### Tuning the linear thermal expansion coefficient at 300 K of YS (rock salt) by share of S replaced by Se

We look for the share of S replaced by Se that brings the linear thermal expansion coefficient at 300 K of YS (rock salt) to 11.97 ×10⁻⁶/K, within 0.10 ×10⁻⁶/K, calculating each setting with PBEsol in VASP. We can only run the calculations at 0, 25, 50, 75 and 100 %.

We start at 0 % and get 11.17 ×10⁻⁶/K. The value from the first run, made at the extreme setting, is too low. With only one direction left, we take 50 % next. The result is 12.53 ×10⁻⁶/K. The linear estimate from the last two runs puts the target near 29 %. We run at 25 %, the closest setting available, and get 11.91 ×10⁻⁶/K. That result is close enough to the target of 11.97 ×10⁻⁶/K, and we stop after three runs.